Calculations with r2SCAN+rVV10 in VASP 6.6.1 determine the thickness of a film with (11-20) faces at which the work function of Al3Ni (R-3m) comes to 4.350 eV, within 0.010 eV. Geometries come from a prior relaxation with PBE. Runs can be performed at 4.3, 5.7, 7.2 and 8.6 Å and at no other setting.

A first run at 4.3 Å yields 4.498 eV. With the first run at an extreme setting giving too high a value, the search can continue on one side only. It continues with 5.7 Å, which gives 4.403 eV.

Not far enough yet. Continuing to 8.6 Å gives 4.287 eV. The results at 5.7 Å and 8.6 Å bracket the target. A run at 7.2 Å, between them, gives 4.353 eV. This meets the target within the tolerance, and no further runs are needed.